This search looks for the strain along [0001] under uniaxial stress that gives MoSiC2 (P3m1) a density of 5.24 g/cm³ ± 0.01 g/cm³. The runs are made with r2SCAN in VASP 6.6.1. Results can be obtained at -1.5, 0, +1.5 and +3 % only.

The first run is at 0 % and gives 5.28 g/cm³. So far the value is too high. It is known that stretching a crystal usually lowers its density. This points to +1.5 % as the next setting. The result is 5.24 g/cm³. This matches the target of 5.24 g/cm³ within the tolerance. The search stops here.